We are given 11 crystals that contain cadmium and wish to find one whose band gap lies within 0.10 eV of 3.00 eV. The band gap is computed for a single candidate at a time, with r2SCAN in GPAW.

We start from the following table, which gives the known mean atomic mass of each candidate.

| candidate | structure | mean atomic mass (u) |
|---|---|---|
| CdSn2Pb3Te6 | Cmmm | 145 |
| Cs2CdPbBr3Cl3 | Pmmm | 93 |
| Li2CdSnS4 | I-42m | 47 |
| CdSiO3 | Cm | 38 |
| Mg4ZnCdO6 | Cm | 31 |
| CdSeO4 | Pmn2_1 | 43 |
| LiCdAg2 | Heusler | 84 |
| MgAl4CdS8 | F-43m | 36 |
| Cd2Hg2SeS3 | Pmm2 | 100 |
| Cd2AsI | P-6m2 | 107 |
| Li2CdGeS4 | Pmn2_1 | 41 |

Among crystals that contain cadmium, a higher mean atomic mass has mostly gone with a smaller band gap in earlier results, and this guides which candidate to try.

1. Starting with Cd2Hg2SeS3, the calculation gives 0.50 eV.
2. Since the value is too low, we choose MgAl4CdS8, with a lower mean atomic mass of 36 u, and obtain 2.97 eV.

So this is the crystal we were seeking, and no further candidates need be examined.